We want the biaxial strain in the (001) plane at which FeSiGe (Cmmm) has a volume per atom of 12.78 Å³, to within 0.03 Å³. The runs use PBEsol in GPAW 26.7.0. The available settings are -3, -2, -1 and 0 %. There are no runs at any other setting.

First run, at 0 %: 12.98 Å³. The value so far is too high. Since stretching a crystal usually gives it more volume, the next setting to try is -1 %, on the side that this points to. It gives 12.79 Å³. That meets the target of 12.78 Å³ within the tolerance, which ends the search.